Adjustment of the density of NiBi (NiAs type) by variation of the strain along [0001] under uniaxial stress

It is to be determined at which strain along [0001] under uniaxial stress a density of 11.564 g/cm³ ± 0.006 g/cm³ is obtained for NiBi (NiAs type). r2SCAN calculations are run in the unnamed plane-wave code for this. Only the settings -2, -1, 0, +1 and +2 % can be used for the runs.

A starting run at −1 % yields 11.578 g/cm³.

Because stretching a crystal usually lowers its density, a value that is too high indicates on which side the next setting should lie. The setting 0 % was taken and yielded 11.547 g/cm³.

The search ends without a setting inside the tolerance. Of the two neighbouring settings −1 % and 0 %, whose results enclose the target of 11.564 g/cm³, the closer one is −1 %, at 11.578 g/cm³. Linear interpolation between them places 11.564 g/cm³ at about −0.5 %.